Runs with PET-OMat-S in UPET 0.3.1 determine at which pressure the lattice parameter b of HfTi2TaSi4 (Pmmm) comes to 4.510 Å, within 0.010 Å. Runs can be made at 0, 3, 6 and 12 GPa and at no other settings.

At 0 GPa, the first run yields 4.568 Å. Because pressure usually shortens the lattice parameters, a value that is too high points to the next setting, 6 GPa. It gives 4.452 Å.

By linear estimate from the last two runs, the target lies at about 3.0 GPa. The run at 3 GPa, the nearest setting available, gives 4.506 Å. The result is within tolerance, which ends the search after three runs.

Summary of all runs in order of execution:

| pressure (GPa) | b (Å) |
|---|---|
| 0 | 4.568 |
| 6 | 4.452 |
| 3 | 4.506 |